For Pt2SnPb7 (Cm), we look for the biaxial strain in the (001) plane that gives a density of 12.34 g/cm³ within 0.01 g/cm³, using PET-OMAD-S calculations in UPET 0.3.1. The setup permits runs at -1, -0.5, 0, +0.5 and +1 %. No intermediate or further settings enter the calculation.

At 0 %, the first calculation yields 12.30 g/cm³.

The current value is too low. Since stretching a crystal usually lowers its density, the search moves to −0.5 %, which gives 12.34 g/cm³.

This lies within the tolerance, and the search ends after two runs.